Which of 16 cobalt-doped crystals has a substitution energy of 1.47 eV within 0.09 eV? Candidates are calculated one after the other with SevenNet-0 in SevenNet. Values of change in volume per atom for each candidate, from earlier calculations, are listed below.

| candidate | crystal structure | defect | change in volume (%) |
|---|---|---|---|
| Sr3CrN3 | P6_3/m | Co-doped, cell of 28 atoms | -0.89 |
| YPt3 | Cu3Au type | Co-doped, cell of 32 atoms | -0.59 |
| Mg2AlIN2 | I-4m2 | Co-doped, cell of 30 atoms | -0.65 |
| FeAs2 | Pnnm | Co-doped, cell of 24 atoms | 0.25 |
| Cu5AgSn2 | Amm2 | Co-doped, cell of 32 atoms | -0.42 |
| RuB2 | Pmmn | Co-doped, cell of 24 atoms | -1.55 |
| Si3GeSn2 | Imm2 | Co-doped, cell of 30 atoms | -0.79 |
| ScBSe3 | I-4m2 | Co-doped, −1.5% biaxial strain in the (001) plane, cell of 25 atoms | 1.07 |
| In3Pd2 | P-3m1 | Co-doped, cell of 30 atoms | -1.27 |
| CuBC4N4 | P-43m | Co-doped, cell of 40 atoms | 1.00 |
| Ir3Mo | P6_3/mmc | Co-doped, cell of 24 atoms | -0.93 |
| LiIr | WC type | Co-doped, cell of 36 atoms | -0.73 |
| MnFe2NiB2 | Fmm2 | Co-doped, cell of 36 atoms | 1.29 |
| Si2Ge | P-3m1 | Co-doped, −1.2% biaxial strain in the (0001) plane, cell of 54 atoms | -0.24 |
| Si | Cmcm | Co-doped, cell of 60 atoms | -0.49 |
| Li3Al2Pd3 | Pmm2 | Co-doped, cell of 32 atoms | -1.03 |

For cobalt-doped crystals, earlier results indicate that a larger change in volume per atom mostly goes with a lower substitution energy. The next candidate is chosen on this basis.

The first candidate is Co-doped FeAs2. Its substitution energy comes out as -0.12 eV. Too low. Moving to a smaller change in volume per atom, the next run is Co-doped In3Pd2 (change in volume per atom -1.27 %), with a result of 1.41 eV. The crystal therefore matches the target, and no further candidates are needed.